# Screening crystals of three elements for a target band gap

This search examines 13 crystals of three elements for a band gap of 6.61 eV, with a tolerance of 0.20 eV. Each candidate is calculated individually with HSE06@PBE, using GPAW. Prior to these calculations, all structures were relaxed with PBEsol. The following table gives the known mean atomic mass for every candidate.

```
candidate  structure  mean atomic mass (u)
Ag2PtF6        P-3m1                  58.3
Cs2HgTe2        Pbam                 144.3
CsAlSe2        Fd-3m                  79.5
Al5InP6         P31m                  36.3
MgSiO3          C2/c                  20.1
Zn4SnS6           Cc                  52.1
NbSb3O10          Cm                  44.2
Ba2Se3S           P1                  90.6
Zn6Se5S         P3m1                  68.3
Ga2BAs3        I-4m2                  62.5
KYO2            R-3m                  40.0
RbInBr4       P2_1/c                  86.7
NaAgO         I4/mmm                  49.0
```

The choice of candidates is guided by earlier results for crystals of three elements, in which a higher mean atomic mass mostly accompanies a smaller band gap.

For Zn6Se5S, the first candidate, the band gap comes out as 2.44 eV.

Since the result is too low, the search moves to a lower mean atomic mass. The candidate MgSiO3, whose mean atomic mass is 20.1 u, gives 6.49 eV.

This result matches the target within the tolerance, so the crystal is the one being looked for. The search required two runs.